The aim here is to find the pressure at which the mean nearest-neighbour distance of ZrRuBi (P-62m) reaches 2.7991 Å within 0.0020 Å, using PET-OMat-S calculations in UPET. Runs are available at 0, 2, 4, 6 and 8 GPa and at no other settings, which means the setting in question can only be one of these.

The first run, at 0 GPa, gives 2.8107 Å.

It is known that pressure usually brings the atoms closer together. With the current value too high, this pointed the search toward 2 GPa, and the run there gave 2.7984 Å. This lies within the tolerance, so the search ends here after two runs.